### Setting the minimum direct gap of AlGaIn2O6 (P-6m2) by biaxial strain in the (0001) plane

This search finds the biaxial strain in the (0001) plane that gives AlGaIn2O6 (P-6m2) a minimum direct gap of 1.905 eV, within 0.010 eV. Each run is a PBE calculation in CP2K 2026.2. Calculations are available only at -2.25, -1.5, -0.75 and 0 %.

The first run, at 0 %, gives 1.875 eV.

An extreme setting was tried first and returned a value below the target. The search continues on the one side left, with -1.5 %, which gives 1.994 eV.

The target sits between the runs at -1.5 % and 0 %. The run at -0.75 % in between gives 1.933 eV.

Between -0.75 % and 0 % the result crosses 1.905 eV, yet neither setting falls within tolerance. The nearer of the two is -0.75 %, giving 1.933 eV. Interpolating linearly between them gives about -0.39 % for the target.